At which shear strain between [001] and [100] does the mean nearest-neighbour distance of In (I4/mmm) come to 3.2687 Å, within 0.0040 Å? This is determined here by calculations with r2SCAN, carried out in the unnamed plane-wave code. Runs can be performed at 0, +1.5, +3 and +4.5 %, and at no settings in between.

A first calculation at 0 % returns 3.3123 Å.

The opening run sat at one end of the available settings, and the value it produced was too high. The remaining candidates all lie on one side, so +1.5 % comes next. Its result is 3.2947 Å.

Since the change was in the right direction but too small, the next calculation goes further, to +3 %, and gives 3.2773 Å.

The direction was correct, but the step fell short. Continuing to +4.5 % gives 3.2598 Å.

Both neighbouring settings, +3 % and +4.5 %, miss the tolerance, although the target of 3.2687 Å lies between their results. The search therefore reports +3 % as the closest, with 3.2773 Å. Interpolating linearly between the two results gives an estimate of about +3.7 %.